# Finding the pressure that gives BaO (rock salt) a chosen band gap

We want the pressure at which BaO (rock salt) has a band gap of 1.85 eV. A deviation of up to 0.02 eV is acceptable. The calculations use PBEsol+D3(BJ) in PySCF 2.15.1. These calculations use structures that were relaxed with r2SCAN. Only the settings 0, 2, 4 and 8 GPa are open to us.

The search starts at 4 GPa, which gives 1.66 eV. Too low so far. We cannot yet tell which way to move. The second run, at 2 GPa, yields 1.76 eV. A linear estimate from the last two runs points to about 0.2 GPa. The closest setting we can use is 0 GPa. The result there is 1.86 eV. The target was 1.85 eV. This result lies within the tolerance, so we stop after three runs.